We search for the biaxial strain in the (100) plane that brings the volume per atom of Cs2Li2SiO4 (P-1) to 15.476 Å³, within 0.040 Å³, using PET-OMat-S+D3(BJ) calculations in UPET. The available settings are limited to -3.6, -2.4, -1.2 and 0 %.

We start at 0 % and obtain 15.935 Å³.

The value so far is too high. Since stretching a crystal usually gives it more volume, the next setting is -1.2 %, which gives 15.727 Å³.

A straight line through the two latest results meets the target near -2.6 %, so -2.4 % is run next. It gives 15.472 Å³.

This is within tolerance of the target, 15.476 Å³, and the search ends after three runs.